### Determination of the biaxial strain in the (0001) plane that yields a prescribed minimum direct gap in SrCaF4 (R-3m)

For SrCaF4 (R-3m), the biaxial strain in the (0001) plane giving a minimum direct gap of 6.925 eV within 0.020 eV is searched for, using PBE as implemented in SIESTA 5.4.2. The settings considered here are restricted to -1.5, 0, +1.5 and +3 %.

The first run, at 0 %, yields 7.025 eV.

Since the value is too high and the direction of change is not yet known, a second calculation is carried out at +1.5 %, yielding 6.922 eV.

The result is therefore sufficiently close to the target of 6.925 eV, and no further runs were needed.

Interpolated between the calculated points, exactly 6.925 eV would be obtained at approximately +1.46 %.